Finding the pressure that gives ZnSnO2 (P4mm) the wanted volume per atom

This search looks for the pressure at which the volume per atom of ZnSnO2 (P4mm) hits 15.963 Å³ to within 0.100 Å³, using PBE+D3(BJ) as implemented in GPAW 26.7.0. The setup allows runs at 0, 1, 2 and 4 GPa and at nothing in between.

Our first setting is 0 GPa. It gives 16.691 Å³. The current result is too high. It helps to recall that pressure lowers the volume per atom. Following that, we moved to 1 GPa, with a result of 16.006 Å³. The result lies within the tolerance, and we stop the search at this point.